**A search of films that contain chlorine for a given electron affinity**

Exercise: which of 13 films that contain chlorine has an electron affinity of 1.32 eV, within 0.10 eV? The electron affinity is calculated one candidate at a time with PBE in the unnamed plane-wave code.

The table lists the mean nearest-neighbour distance of every candidate, taken from earlier calculations.

| candidate | crystal structure | film | mean nearest-neighbour distance (Å) |
|---|---|---|---|
| Na3ScCl6(010) | P2_1/c | 14.4 Å | 2.558 |
| KCl(110) | – | 11 Å, K at the surface | 3.110 |
| SrClF(100) | P4/nmm | 6.2 Å | 2.610 |
| Na4MgTe2Cl2(100) | I4/mmm | 8.8 Å | 2.787 |
| Sr3Hg2PbCl12(11-20) | – | 8 Å, Hg at the surface | 2.690 |
| PbSbClO2(100) | Cmcm | 8.5 Å | 2.330 |
| BiSeCl(010) | Pnma | 8.3 Å | 2.663 |
| SrPbCl4(11-20) | R-3m | 10.0 Å | 2.845 |
| Cd3Cl2F4(111) | – | 10 Å, Cl at the surface | 2.431 |
| Li3AgBrCl3(100) | I4mm | 5.2 Å | 2.434 |
| Cs5Br2Cl3(110) | – | 14 Å, Br at the surface | 3.524 |
| Tl2SnCl6(111) | Fm-3m | 11.9 Å | 2.663 |
| CsKPtBr3Cl3(11-20) | R3m | 11.2 Å | 2.655 |

The choice is guided by a trend seen in earlier results for films that contain chlorine: a larger mean nearest-neighbour distance mostly comes with a smaller electron affinity. A first calculation, for Na4MgTe2Cl2(100), yields an electron affinity of 3.09 eV. The result exceeds the target. We therefore choose KCl(110), whose mean nearest-neighbour distance is larger (3.110 Å), and obtain 1.48 eV. The value exceeds the target, so the choice moves to a larger mean nearest-neighbour distance. Cs5Br2Cl3(110) (3.524 Å) gives 1.20 eV. The search for a crystal with 1.32 eV ends without a match. The rule and the results so far place the required mean nearest-neighbour distance between 3.110 Å and 3.524 Å. No untried candidate has mean nearest-neighbour distance in this range. The closest of the computed values was that of Cs5Br2Cl3(110), namely 1.20 eV.